Worked example: finding the biaxial strain in the (001) plane at which Ca3La3Sn2 (Pmmm) reaches a chosen density

In this exercise we ask at which biaxial strain in the (001) plane the density of Ca3La3Sn2 (Pmmm) reaches 5.13 g/cm³, within 0.01 g/cm³. We answer it with PET-MAD-S 1.6 calculations in UPET 0.3.1. Only the settings -4.5, -3, -1.5 and 0 % are open to us, so we work with these.

We start at 0 %. The result is 5.05 g/cm³. The value so far is too low. Since stretching a crystal usually lowers its density, the next setting should be -3 %. It gives 5.23 g/cm³.

A straight line through the last two runs reaches the target at about -1.3 %. The nearest available setting is -1.5 %, and it gives 5.14 g/cm³. This is within the tolerance, so the search ends here.